## Finding a target minimum direct gap among crystals that contain zinc

You wanted to know which of the 10 crystals that contain zinc has a minimum direct gap of 2.008 eV, within 0.060 eV. Since the minimum direct gap has to be calculated for one candidate at a time, I ran them one after another with WC in GPAW. For the structures, I took the ones previously relaxed with PBE.

The table below lists the mean atomic mass of each candidate, which was already known.

| candidate | mean atomic mass (u) |
|---|---|
| MgZnO2 (Pmn2_1) | 30.4 |
| ZnSe (P6_3mc) | 72.2 |
| TiZnBi2O6 (P4mm) | 62.7 |
| MgZnCdO3 (P3m1) | 41.7 |
| ZnS (P6_3mc) | 48.7 |
| ZnBeO2 (P3m1) | 26.6 |
| ZnCd2Se2S (Imm2) | 80.0 |
| ZnCdPb6Se8 (P2/m) | 128.3 |
| ZnGeCl6 (R-3) | 43.8 |
| Zn2SeS (P-4m2) | 60.4 |

Among crystals that contain zinc, a higher mean atomic mass has mostly gone with a smaller minimum direct gap in earlier results, which helped decide which candidate to try.

The first candidate was ZnS, with a minimum direct gap of 1.867 eV. To bring the value up, the next candidate needed a lower mean atomic mass, so I took MgZnCdO3 (41.7 u), which gave 0.946 eV. The rule of thumb failed for MgZnCdO3, whose result lay further from the target, so the mean atomic mass alone does not settle it. The search continued from that point. Since the result was below the target, I moved to ZnBeO2, with a lower mean atomic mass of 26.6 u, and got 2.035 eV. That matches 2.008 eV, so this crystal is the one the search was after.